Searching crystals of the NiAs type for a wanted lattice parameter a

The task here is to pick out, from 13 crystals of the NiAs type, one with a lattice parameter a of 3.9135 Å to within 0.0500 Å. The lattice parameter a is calculated one crystal after another, using CHGNet 0.3.0 in the chgnet package. Each candidate's mean atomic mass is already available. The list:

| candidate | mean atomic mass (u) |
|---|---|
| NiAs | 66.8 |
| NbAs | 83.9 |
| HfC | 95.3 |
| RhSn | 110.8 |
| NiSb | 90.2 |
| PtBi | 202.0 |
| GeTe | 100.1 |
| ZnS | 48.7 |
| TcN | 55.5 |
| PdBi | 157.7 |
| CrSe | 65.5 |
| CuBi | 136.3 |
| NbS | 62.5 |

For crystals of the NiAs type, previous results show the lattice parameter a is mostly larger where the mean atomic mass is higher. We use this to pick the next candidate.

1. First candidate: CrSe. Its lattice parameter a comes out at 3.7855 Å.
2. That's too low, so next is a crystal with a higher mean atomic mass: NbAs, at 83.9 u. It gives 3.3842 Å.
3. Against the rule of thumb, NbAs moved away from the target. Mean atomic mass is a guide, not the whole story. Going to a higher mean atomic mass because the value is too low: CuBi, mean atomic mass 136.3 u, result 4.4352 Å.
4. The last two results, joined by a straight line, point to a mean atomic mass of about 110.3 u. Among the candidates left, RhSn is nearest, with 110.8 u, and gives 3.9856 Å.
5. A linear estimate from the two most recent results suggests a mean atomic mass of approximately 106.7 u. The nearest remaining candidate is GeTe, with 100.1 u, which yields 4.0997 Å.
6. With GeTe, the result moved off target despite its mean atomic mass. The search goes on. Since the value is too high, we move to NiSb, which has a lower mean atomic mass (90.2 u). The result is 3.9463 Å.

This crystal fits the target of 3.9135 Å. The search ends here.